I wanted to find the pressure at which AlIn2Sb2P (C2/m) had a density of 5.80 g/cm³, to within 0.04 g/cm³, and ran PBE calculations in VASP 6.6.1 to find it. The set of settings open to calculation was 0, 2, 4 and 6 GPa, and nothing else.

My first run was at 6 GPa. It gave 6.30 g/cm³.

The result so far was too high, and pressure raises the density. That pointed to 2 GPa as the next setting, which gave 5.82 g/cm³.

The result was within the tolerance, which ended the search after two runs.